**Finding a crystal with the right band gap among crystals that contain gallium**

Here there are 10 crystals that contain gallium, and the goal is the one whose band gap comes to 0.39 eV, within 0.05 eV. Each candidate is calculated separately with PBEsol, using the unnamed code.

Each candidate's volume per atom is already known from earlier calculations, and the table below lists them:

```
candidate    structure  volume per atom (Å³)
AlGaSbAs           R3m                 25.66
Zr6Al5Ga          C2/m                 18.66
Al2GaInP4          R3m                 21.54
Cs2LiGaH4F2       C2/m                 15.84
Ga6Sb3As2P          Cm                 25.00
Sr4Al3GaGe4      P-6m2                 24.60
GaIn5P6           P31m                 24.41
Sr4AlGa3Ge4      P-6m2                 24.33
Sc2GaN3           P3m1                 12.45
GaFe2AgTe4          P1                 27.51
```

We lean on earlier results for crystals that contain gallium here, which show that those with a larger volume per atom mostly have a smaller band gap.

The first calculation is for Sc2GaN3, and the result is 0.84 eV. We're above the target, so we pick Cs2LiGaH4F2, whose volume per atom of 15.84 Å³ is larger. That gives 2.33 eV. The rule of thumb let us down with Cs2LiGaH4F2, whose result moved away from the target. The volume per atom is only part of the picture, and we continue. We're above the target, so we pick GaFe2AgTe4, whose volume per atom of 27.51 Å³ is larger. That gives 0.00 eV. Drawing a straight line through the last two points, the target should sit near a volume per atom of 25.56 Å³. The closest remaining candidate is AlGaSbAs, at 25.66 Å³, which gives 0.39 eV. With that result, close to 0.39 eV, this crystal is the one the search was looking for.